Target: a density of 3.54 g/cm³ for CsSrBr3 (Pnma), within 0.01 g/cm³. Calculations with SevenNet-0 in SevenNet search over biaxial strain in the (001) plane. Runs can be made at 0, +1, +2 and +3 % and at no other settings.

The search starts at 0 % and gets 3.61 g/cm³.

Because stretching a crystal usually lowers its density, a value that is too high points to +2 %. That setting gives 3.55 g/cm³. This is within tolerance of the target, 3.54 g/cm³, and the search ends after two runs.